For CdSe (wurtzite), we search for the biaxial strain in the (11-20) plane that gives a mean nearest-neighbour distance of 2.6568 Å within 0.0010 Å. The runs use PBE+D3(BJ) in CP2K 2026.2. Calculations are available only at -1.6, -0.8, 0, +0.8 and +1.6 %.

We start at -1.6 %. This gives 2.6417 Å.

Because stretching a crystal usually moves its atoms apart, a result that is too low points to 0 %. That setting gives 2.6565 Å.

This value is close enough to 2.6568 Å. The search is complete after two runs.